Setting the Fermi velocity of NbN (NiAs type) through the choice of pressure

Calculations with RPBE in VASP determine at which pressure the Fermi velocity of NbN (NiAs type) reaches 4.460 ×10⁵ m/s within 0.010 ×10⁵ m/s. The accessible settings are limited to 0, 4, 8 and 12 GPa.

Starting at 0 GPa, the result is 4.216 ×10⁵ m/s.

With the first run at an end of the range and its value too low, the remaining candidates all lie on one side. 4 GPa comes next and yields 4.301 ×10⁵ m/s.

A linear estimate from the last two runs puts the target at about 11.5 GPa. The nearest setting available is 12 GPa, which gives 4.464 ×10⁵ m/s.

This meets the target within tolerance, which ends the search.